### AlN (wurtzite): finding the share of N replaced by P that gives the wanted heat capacity at 300 K

The task: find the share of N replaced by P at which AlN (wurtzite) has a heat capacity at 300 K of 20.7 J/(K·mol of atoms), within 0.3 J/(K·mol of atoms). We use PBEsol in VASP 6.6.1 for each run. Only a fixed set of settings can be run: 0, 16.7, 66.7, 83.3 and 100 %.

We start at 83.3 %. The result is 20.0 J/(K·mol of atoms).

That is too low. One run does not tell us which way to go, so we try a second setting, 100 %. It gives 20.7 J/(K·mol of atoms).

Good, that is within the tolerance. No more runs are needed.